Setting the strain along [110] under uniaxial stress to get the target density for Sr3Ru2O7 (I4/mmm)

I wanted to find the strain along [110] under uniaxial stress at which Sr3Ru2O7 (I4/mmm) has a density of 6.28 g/cm³ (tolerance 0.01 g/cm³), so I ran VASP 6.6.1 with PBEsol at several settings. Any run I do has to be at one of -4.5, -3, -1.5 and 0 %, as no other settings are possible.

I started at 0 % and got 6.20 g/cm³. The value so far was too low. Since stretching a crystal usually lowers its density, I knew which side to go to, and the next run at -3 % gave 6.28 g/cm³. That falls within the tolerance, so I did not need further runs. It took two runs in all.